Using VASP with HSE06+BSE, candidates from 11 crystals of four elements are calculated one by one until one has an energy of the first bright exciton of 2.375 eV within 0.090 eV. Prior to these calculations, HSE06+D3 was used to relax the structures.

Listed below: the known mean atomic mass of all candidates.

```
candidate  structure  mean atomic mass (u)
GeH9C3Cl      P2_1/m                 10.94
H4SeCN2      P-42_1m                 15.38
TeH4CN2         Pnma                 21.46
H4SeCN2         Pnma                 15.38
TeH4CN2       P2_1/c                 21.46
H4CN2O        P2_1/c                  7.51
AsPN2F4           Cm                 26.24
H4SeCN2     P2_12_12                 15.38
PbH9C3Cl      P2_1/m                 20.55
SnH9C3Cl      P2_1/m                 14.23
RuC3Br2O3       C2/m                 38.32
```

Earlier results for crystals of four elements show that those with a higher mean atomic mass mostly have a lower energy of the first bright exciton. This guides the choice. Starting with H4SeCN2 (P-42_1m) gives 3.491 eV. Too high. Turning to a higher mean atomic mass, the next candidate is AsPN2F4 (26.24 u), which gives 4.421 eV. Against expectation, AsPN2F4 lands further from the target. Clearly mean atomic mass alone does not decide, and the search continues. With the value too high, RuC3Br2O3 is tried next for its higher mean atomic mass of 38.32 u. Result: 2.325 eV. That matches the target of 2.375 eV, so this is the crystal the search was looking for. Total: three runs.